Our goal is a crystal with a volume per atom of 28.886 Å³, allowing 0.600 Å³ either way. There are 12 crystals that contain aluminium to choose from, and each calculation, done with r2SCAN in GPAW, covers one of them.

To guide the choice, we use the mean atomic mass, which is known for all candidates:

| candidate | structure | mean atomic mass (u) |
|---|---|---|
| AlGa2SbP2 | I-4m2 | 58.36 |
| AlInAsN | P3m1 | 57.68 |
| Al4NiCu2Rh | Pmm2 | 49.58 |
| AlGaTe2 | I4/mcm | 87.98 |
| Al3W | I4/mmm | 66.20 |
| AlBSbP | P3m1 | 47.63 |
| LuAl3C3 | P6_3/mmc | 41.71 |
| AlGaIn2Se4 | I-42m | 80.28 |
| Al2InAs2N | I-4m2 | 55.44 |
| SrAlP | P4/nmm | 48.53 |
| Al2GaAs3 | Imm2 | 58.08 |
| Al2SbAs | P3m1 | 62.66 |

For crystals that contain aluminium, earlier results show the mean atomic mass and the volume per atom mostly rising together, so a higher mean atomic mass suggests a larger volume per atom. That guides our choice.

1. First up is AlInAsN, with a result of 18.806 Å³.
2. Since the result is too low, AlGaIn2Se4 comes next. Its mean atomic mass of 80.28 u is higher. The calculation gives 25.964 Å³.
3. Being below the target, the result points to a higher mean atomic mass. For AlGaTe2 (mean atomic mass 87.98 u), the calculation gave 28.681 Å³.

This crystal meets the target, and we have found it after three runs.